Aim: a crystal among 9 crystals that contain silver with a maximum zone-centre phonon frequency without LO shift of 515.06 cm⁻¹, within 20.00 cm⁻¹. Method: LDA in Quantum ESPRESSO, one candidate at a time.

For each candidate the mean nearest-neighbour distance is available from earlier calculations and is listed here.

| candidate | structure | mean nearest-neighbour distance (Å) |
|---|---|---|
| GaAgO2 | P3m1 | 1.92 |
| AgI | rock salt | 2.95 |
| AgF | rock salt | 2.40 |
| Cs2YAgF6 | Fm-3m | 2.36 |
| Mg2AgSb | Heusler | 2.97 |
| CdAg | Fd-3m | 2.83 |
| ZnAg | CsCl type | 2.66 |
| AgCl | rock salt | 2.67 |
| TiAlAgIr | F-43m | 2.67 |

Among crystals that contain silver, a larger mean nearest-neighbour distance has mostly gone with a lower maximum zone-centre phonon frequency without LO shift in earlier results. I let this guide my choice.

Run 1: AgI, with a maximum zone-centre phonon frequency without LO shift of 75.56 cm⁻¹.

Since the result falls short of the target, I choose Cs2YAgF6, with a smaller mean nearest-neighbour distance of 2.36 Å. It yields 523.52 cm⁻¹.

With this crystal the target is met, and I end the search after two runs.